Aim of this series: the pressure giving KLaO2 (R-3m) a band gap of 5.94 eV within 0.01 eV, found from runs with PBE0@PBE in GPAW. Before these runs, the structures had been relaxed using PBEsol. Runs were possible only at 0, 2.5, 5 and 7.5 GPa.

First run at 0 GPa: 6.19 eV.

The first run had used a setting at one end of the range, and its result was too high. Only settings on one side were left, so 5 GPa came next. It gave 6.03 eV.

Fitting a straight line to the last two runs gave about 7.8 GPa. The closest setting on hand, 7.5 GPa, was run next and gave 5.94 eV.

At 7.5 GPa the value was 5.94 eV, close enough to 5.94 eV. The search ended after three runs.